Among 10 crystals of space group R3, we look for one with an effective electron mass of 0.217 mₑ, to within 0.009 mₑ. Candidates are calculated one after another with PBE+D3(BJ) in SIESTA. For each candidate, the band gap is already available from previous calculations:

```
candidate   band gap (eV)
GaIn3O6             1.113
Al2GaInO6           2.985
Si3Ge3N8            2.905
ZnCdSiGeO6          2.305
AlGa2As3            0.685
Cd2SiGeO6           1.897
Mg2SiGeO6           4.221
Sn3Se5S             0.315
MgZnSiGeO6          3.365
MgZnGe2O6           2.629
```

In earlier results for crystals of space group R3, the band gap and the effective electron mass mostly rise together: a larger band gap, a larger effective electron mass. This trend guides the search among the candidates. First candidate: MgZnGe2O6, with 0.256 mₑ. Since the value exceeds the target, we move to a smaller band gap and take ZnCdSiGeO6, whose band gap is 2.305 eV. The result is 0.242 mₑ. A line through the last two points meets the target at a band gap of about 1.726 eV. Cd2SiGeO6, with 1.897 eV, lies closest and yields 0.221 mₑ. The result is within the tolerance, so this is the crystal that was looked for.